### Search among crystals of three elements for a specified bulk modulus

The aim is to identify which of 12 crystals of three elements has a bulk modulus of 92.4 GPa, within 7.0 GPa. The bulk modulus is calculated for one candidate at a time with MACE-MPA-0+D3(BJ) in MACE.

Values of mean nearest-neighbour distance from earlier calculations are given for all candidates in the following table.

```
candidate	structure	mean nearest-neighbour distance (Å)
MgGeO3	R32	1.9413
WMo3S8	Imm2	2.4063
HfGeO4	P2_12_12	1.9208
TlPbI3	cubic perovskite	3.3587
Mg4Zn3O7	R-3m	2.1162
ScGa3O6	R32	1.9546
TaPO4	Cmmm	1.8290
CdBi2O6	Pmn2_1	2.1457
In2SeS	R3m	2.5986
Zn3SeS2	C222	2.4007
HfGeO4	Pc	1.8697
Cu3AgO2	R-3m	1.8890
```

The choice of candidates is guided by earlier results for crystals of three elements, in which a larger mean nearest-neighbour distance mostly goes with a lower bulk modulus. A first calculation for Mg4Zn3O7 gave a bulk modulus of 169.4 GPa. As the last result is too high, In2SeS, with a larger mean nearest-neighbour distance (2.5986 Å), was calculated next and gave 26.8 GPa. Joining the last two results by a straight line, the target corresponds to a mean nearest-neighbour distance of approximately 2.3767 Å. The calculation for Zn3SeS2, the nearest remaining candidate at 2.4007 Å, gave 77.0 GPa. As the last result is too low, CdBi2O6, with a smaller mean nearest-neighbour distance (2.1457 Å), was calculated next and gave 95.0 GPa. The target of 92.4 GPa is thereby met within the tolerance, and this crystal is identified as the one sought.